At which biaxial strain in the (001) plane does Si4Sn (Cm) have a strain normal to the plane of −1.0 %? Tolerance 0.1 %. Runs use PBEsol in VASP. Settings are limited to -2.4, -1.2, +1.2 and +2.4 %. Other values cannot be run.

Started at −1.2 %. Result: 0.6 %. Value too high at this point. A crystal that is stretched in a plane usually gets thinner across it, so we try +1.2 % next. The run gives −0.5 %.

From a straight line through the last two results: about +2.3 %. Nearest setting, +2.4 %, gives −1.0 %. Result at +2.4 % is −1.0 %. That meets −1.0 %. Stopping here.

Here are the runs in the order they were done.

```
strain (%),normal strain (%)
-1.2,0.6
1.2,-0.5
2.4,-1.0
```